The target is a band gap of 3.283 eV, within 0.100 eV. The candidates are 10 crystals that contain hafnium. They are calculated one after the other with HSE06 in VASP 6.6.1. The geometries used here were relaxed with PBEsol first. Each candidate's mean atomic mass is already available. The table shows it:

```
candidate   structure  mean atomic mass (u)
Ca2Hf2S3O3       Fmm2                  58.1
HfSi5N8           I-4                  30.8
Zr2HfVN4         Pmm2                  58.5
K2HfF6           C2/c                  41.2
Li2HfWO6         P4/m                  47.2
HfSn3O8         I-42m                  55.2
HfSiGeSnO8         Pm                  43.8
HfTlCu3Se4      P-43m                  98.8
HfTiO4           Cmmm                  48.4
HfTiO4         Pmn2_1                  48.4
```

Earlier results for crystals that contain hafnium show that a higher mean atomic mass mostly goes with a smaller band gap. This guides the choice among these candidates.

K2HfF6 is calculated first and gives 8.654 eV.

Since the result is too high, the next choice is HfTlCu3Se4, with a higher mean atomic mass of 98.8 u. The calculation gives 2.594 eV.

Since the result is too low, the next choice is Ca2Hf2S3O3, with a lower mean atomic mass of 58.1 u. The calculation gives 2.567 eV.

Ca2Hf2S3O3 does not follow the rule of thumb. Its result lies further from the target. The mean atomic mass is clearly not the only factor, and the search goes on. Since the result is too low, the next choice is HfSn3O8, with a lower mean atomic mass of 55.2 u. The calculation gives 3.280 eV.

This crystal is the one we were looking for. The search ends after four runs.